The volume per atom of LiCl (rock salt) was to be brought to 17.8 Å³, within 0.1 Å³, by choice of the biaxial strain in the (111) plane. The runs used PBE in CP2K 2026.2. Only the settings 0, +1, +2 and +3 % were available for the runs.

A first run at 0 % gave 17.2 Å³.

Because stretching a crystal usually gives it more volume and the value so far was too low, the setting +2 % was tried next. It gave 17.7 Å³.

That met the target of 17.8 Å³ within the tolerance, so the search stopped.